Searching among aluminium-doped crystals for a chosen substitution energy

Which of 14 aluminium-doped crystals reaches a substitution energy of -2.1 eV, within 0.2 eV? We compute candidates one by one using MACE-MPA-0 in MACE. The changes in volume per atom of the candidates come from earlier calculations and are listed below.

| candidate | crystal structure | defect | change in volume (%) |
|---|---|---|---|
| Ta6SiGe | Pm-3 | Al-doped, cell of 32 atoms | 0.772 |
| Ni2Pd2SiGe3 | Pm | Al-doped, cell of 32 atoms | 0.479 |
| ZnSnSb2 | I-42d | Al-doped, cell of 32 atoms | -0.961 |
| PtSi | Pnma | Al-doped, cell of 32 atoms | 0.195 |
| IrRuO4 | P-42_1m | Al-doped, cell of 24 atoms | -1.697 |
| CoNi2Si6 | Immm | Al-doped, cell of 36 atoms | 0.438 |
| Sn3N4 | Fd-3m | Al-doped, cell of 28 atoms | -1.961 |
| MgScGaO4 | R3m | Al-doped, cell of 28 atoms | -0.051 |
| Mg2Si | antifluorite | Al-doped, cell of 48 atoms | -0.640 |
| CoNiSi4 | Pmmn | Al-doped, cell of 24 atoms | 3.468 |
| Ti3Si3N8 | P-6 | Al-doped, cell of 28 atoms | -0.195 |
| MgZrN2 | R-3m | Al-doped, cell of 28 atoms | -1.978 |
| SiGe5N8 | R-3m | Al-doped, cell of 28 atoms | -0.402 |
| TiSi4C5 | Cm | Al-doped, cell of 30 atoms | 1.123 |

Among aluminium-doped crystals, a larger change in volume per atom mostly goes with a higher substitution energy, according to earlier results. The search uses this to pick candidates.

1. We start with Al-doped ZnSnSb2 and get -0.2 eV.
2. We need a lower value and turn to Al-doped Sn3N4, with a smaller change in volume per atom of -1.961 %. It returns -2.1 eV.

This crystal is the one the search looks for, so it stops here.